Ca2TaBiO6 (P2_1/c): the pressure is sought at which the lattice parameter a equals 8.5405 Å within 0.0200 Å. Runs use PBEsol in VASP 6.6.1. Runs are available only at 0, 4, 8 and 16 GPa.

The first run, at 0 GPa, gives 8.7191 Å.

The last result was too high. Given that pressure usually shortens the lattice parameters, 8 GPa is chosen next. It yields 8.4111 Å.

The last two runs, joined by a straight line, put the target near 4.6 GPa. The run at 4 GPa, the closest setting available, gives 8.5270 Å.

This meets the target. Result: 4 GPa, 8.5270 Å, after three runs.